# Which of the crystals that contain carbon has the wanted elastic constant C12

The target is an elastic constant C12 of 59 GPa, within 8 GPa. There are 13 crystals that contain carbon to choose from. Each is calculated in turn with PET-OMat-S in UPET.

Earlier calculations report the formation energy for all candidates. The values are collected in the following table.

<table>
<tr><th>candidate</th><th>structure</th><th>formation energy (eV/atom)</th></tr>
<tr><td>Mn6AlCuC2</td><td>P4/mmm</td><td>−0.1166</td></tr>
<tr><td>TiTaWC3</td><td>I4mm</td><td>−0.4885</td></tr>
<tr><td>HfTaNbC3</td><td>I4mm</td><td>−0.7400</td></tr>
<tr><td>Cd3Ge3B2C2</td><td>P-6m2</td><td>0.8790</td></tr>
<tr><td>Sn5C3</td><td>P-43m</td><td>0.9194</td></tr>
<tr><td>Hf3Nb3CN5</td><td>P3m1</td><td>−1.2981</td></tr>
<tr><td>Fe3GeC2</td><td>P6_3/mmc</td><td>0.1792</td></tr>
<tr><td>Hf5VC4</td><td>P-3m1</td><td>−0.6406</td></tr>
<tr><td>In2CS</td><td>R3m</td><td>0.2480</td></tr>
<tr><td>SrCN2</td><td>R-3m</td><td>−0.9460</td></tr>
<tr><td>YGa2Ni2C</td><td>I4/mmm</td><td>−0.2444</td></tr>
<tr><td>LaC2</td><td>I4/mmm</td><td>−0.2443</td></tr>
<tr><td>Cs4AuRhC4</td><td>P-3m1</td><td>0.1064</td></tr>
</table>

Earlier results for crystals that contain carbon show a trend. Those with a higher formation energy mostly have a lower elastic constant C12. We use this to guide the choice.

First, Cs4AuRhC4 is calculated. The result is 19 GPa. This is too low, so the next candidate has a lower formation energy: Mn6AlCuC2, with −0.1166 eV/atom. It gives 60 GPa. This crystal meets the target. The search took two runs.